I want to find the pressure at which In3SbP2 (I-4m2) has a mean nearest-neighbour distance of 2.580 Å, to within 0.003 Å. The runs use PBE+D4 in CP2K 2026.2. Runs are possible only at the following settings: 0, 1.5, 3 and 4.5 GPa.

The first run, at 0 GPa, gives 2.622 Å. The value so far is too high. Since pressure usually brings the atoms closer together, the next run moves to 1.5 GPa, which gives 2.600 Å. A straight line through the last two runs reaches the target at about 2.9 GPa. The nearest available setting is 3 GPa, which gives 2.580 Å. The target of 2.580 Å is now met within the tolerance, so the search ends after three runs.